**Tuning the biaxial strain in the (11-20) plane to reach a chosen mean nearest-neighbour distance in In3Ni2 (P-3m1)**

Here is the question. At which biaxial strain in the (11-20) plane does the mean nearest-neighbour distance of In3Ni2 (P-3m1) reach 2.6480 Å, within 0.0020 Å? We answer it with r2SCAN calculations in the unnamed code. There are runs at -1, 0, +1 and +2 %. Those are the only settings we can use.

We start at 0 %. The result is 2.6278 Å. The value came out too low. What we know is that stretching a crystal usually moves its atoms apart. So +2 % is the sensible next step. It gives 2.6490 Å. That result falls inside the tolerance. The search ends here, with two runs in total. Exactly 2.6480 Å would lie near +1.91 %. That follows from interpolating between the runs.